## Searching among crystals with the Heusler structure for a chosen Fermi velocity

Among 10 crystals with the Heusler structure, the aim is to find one with a Fermi velocity of 2.12 ×10⁵ m/s, within 0.40 ×10⁵ m/s. The Fermi velocity is calculated with PBE in GPAW, one candidate at a time. The mean nearest-neighbour distance of every candidate is known from earlier calculations. The following table collects these values.

\begin{tabular}{lr}
\hline
candidate & mean nearest-neighbour distance (Å) \\
\hline
CdNi2Ru & 2.622 \\
MnNi2Sn & 2.620 \\
MnCo2Ge & 2.486 \\
VCo2Si & 2.461 \\
Li2MgTl & 2.931 \\
AlOs2W & 2.667 \\
MgCd2Ag & 2.963 \\
VCo2Sn & 2.607 \\
AlCu2Ag & 2.642 \\
LiCdAg2 & 2.858 \\
\hline
\end{tabular}

Earlier work on crystals with the Heusler structure links the mean nearest-neighbour distance to the Fermi velocity. Where the mean nearest-neighbour distance is larger, the Fermi velocity is mostly higher as well. This guides the selection.

First, AlCu2Ag is examined. Its Fermi velocity is 12.38 ×10⁵ m/s. The target lies below this value. The next crystal should have a smaller mean nearest-neighbour distance, and VCo2Si, at 2.461 Å, is chosen. Its result is 2.01 ×10⁵ m/s. It meets the target of 2.12 ×10⁵ m/s within the tolerance. The search ends after two runs.